I looked for the strain along [0001] under uniaxial stress at which Ti4MoN5 (R-3m) has a density of 6.33 g/cm³, within 0.01 g/cm³. The runs used PET-OMAD-S in UPET. Keep in mind that the settings are limited to -3, -1.5, 0, +1.5 and +3 %.

The starting point was -3 %, which gave 6.37 g/cm³.

So far the value is too high. Since stretching a crystal usually lowers its density, the next setting should be -1.5 %. It gives 6.35 g/cm³.

A linear estimate from the last two runs puts the target near 0.0 %. I used 0 %, the closest setting available. The result was 6.32 g/cm³.

This lies within the tolerance of the target. The search took three runs.